The question here is which of 13 crystals that contain aluminium has a minimum direct gap of 2.543 eV to within 0.090 eV. We calculate the minimum direct gap candidate by candidate with PBE+D3, using Quantum ESPRESSO. The geometries used throughout were relaxed beforehand with PBEsol, a different method from the one used for the properties. The table below gives the mean atomic mass of each candidate, which is known beforehand.

```
candidate      structure  mean atomic mass (u)
AlInO3               R3m                 37.96
Al4BiSb3              Cm                 85.27
InAlSb2             P3m1                 96.33
Al2Ga2InSb5         Imm2                 91.70
AlAgO2              R-3m                 41.71
Al4C3               R-3m                 20.57
AlAs         zinc blende                 50.95
AlAuO2          P6_3/mmc                 63.99
AlGaIn2O6             Cm                 42.23
AlCd2AgS4         Pmn2_1                 60.99
InAlSb2            I-42d                 96.33
Al3In4As4P3          R3m                 66.63
AlInSbP             Pmm2                 73.63
```

In earlier results for crystals that contain aluminium, candidates with a higher mean atomic mass mostly had a smaller minimum direct gap, so we let the mean atomic mass steer the search. The search starts with Al4BiSb3, which gives 0.772 eV. This is too low, so we turn to a crystal with a lower mean atomic mass: AlInO3, whose mean atomic mass is 37.96 u. It gives 2.493 eV. That result lies within the tolerance, which makes this crystal the one sought. The search took two runs in total.